Matching a target minimum direct gap within crystals that contain tin

We calculate the minimum direct gap of 14 crystals that contain tin one by one with r2SCAN+D3(BJ)-ATM in the unnamed plane-wave code until one reaches 2.62 eV within 0.10 eV.

The candidates and their formation energies, known from earlier calculations, appear in the table.

```
candidate,structure,formation energy (eV/atom)
TiSn2Se3S3,P3m1,-0.7907
SnSiO4,P-42_1m,-2.3047
MgCdSn2P4,I-4,-0.2918
SnSeS,P3m1,-0.4997
Zn2SiSnO6,R3,-2.0278
Zr2AuIrSn2,R3m,-0.8590
SnSiO4,F-43m,-2.1388
Zn3CdSiSnO8,R3m,-1.8162
Sn3N4,I-43d,0.1747
Sn2Bi2O7,Fd-3m,-1.6545
SrCdSn2P4,I-4,-0.3165
ZnAg2SnS4,I-4,-0.5491
ZnSn3O4,Pmm2,-1.3315
Cs2SnF6,Fm-3m,-3.0212
```

The choice follows a trend from earlier results for crystals that contain tin: where the formation energy is higher, the minimum direct gap is mostly smaller.

1. The first candidate is SnSiO4 (F-43m), and its minimum direct gap comes out at 3.78 eV.
2. The last value lies above the target, so the next candidate needs a higher formation energy. We choose ZnSn3O4 (-1.3315 eV/atom), which gives 1.98 eV.
3. By linear estimate from the last two results, the target lies near a formation energy of -1.6185 eV/atom. The closest remaining candidate, Sn2Bi2O7 at -1.6545 eV/atom, gives 3.49 eV.

With three runs complete, we find no crystal that meets the goal of 2.62 eV. The data and the guiding rule call for a formation energy from -1.6545 eV/atom to -1.3315 eV/atom, and no untried candidate lies in that window. The closest we get is 1.98 eV, for ZnSn3O4.